**Finding the share of Sn replaced by Se that gives SnS2 (P6_3mc) a chosen maximum gap near the Fermi level**

The question here is which share of Sn replaced by Se brings the maximum gap near the Fermi level of SnS2 (P6_3mc) to 1.591 eV within 0.010 eV. It is answered with r2SCAN+D3(BJ) calculations in the unnamed plane-wave code. At settings other than 0, 5.56, 12.5 and 25 %, no runs could be done.

At 5.56 %, the first calculation gives 1.562 eV. Because the value is too low and one run gives no direction, a second calculation is done at 25 %. The result is 0.850 eV.

This moved away from the target, so we go to the other side, to 0 %, which gives 1.590 eV. The difference from the target is within the tolerance, and the search was complete after three runs.